Searching crystals that contain magnesium for a target width of the top valence band

We look among 12 crystals that contain magnesium for one with a width of the top valence band of 0.9 eV, to within 0.1 eV. Each candidate is calculated separately with PBEsol in the unnamed plane-wave code.

The table below lists the shortest interatomic distance of each candidate, taken from earlier calculations.

```
candidate                 shortest distance (Å)
MgTe (zinc blende)                         2.79
Mg2Ge (antifluorite)                       2.76
MgS (rock salt)                            2.59
MgSnO3 (R-3)                               2.04
MgF2 (rutile)                              1.99
Mg2Si (Fm-3m)                              2.74
MgTe (wurtzite)                            2.79
MgSe (rock salt)                           2.73
MgAl2O4 (spinel)                           1.92
KMgF3 (cubic perovskite)                   2.00
MgO (P6_3/mmc)                             2.02
MgF2 (Pa-3)                                2.02
```

Earlier results for crystals that contain magnesium show that those with a larger shortest interatomic distance mostly have a larger width of the top valence band. We use this to guide the choice of the next candidate.

First up is MgTe (wurtzite), with a calculated width of the top valence band of 1.4 eV. Too high. We move to a crystal with a smaller shortest interatomic distance, namely MgS (2.59 Å), which gives 2.4 eV. The result for MgS moved away from the target, against the rule of thumb, so shortest interatomic distance is not all that counts. The search continues. Since the value is too high, the next choice is MgF2 (rutile), whose shortest interatomic distance of 1.99 Å is smaller. It yields 0.8 eV. That meets the requirement, and this crystal is the one the search was after. The search took three runs.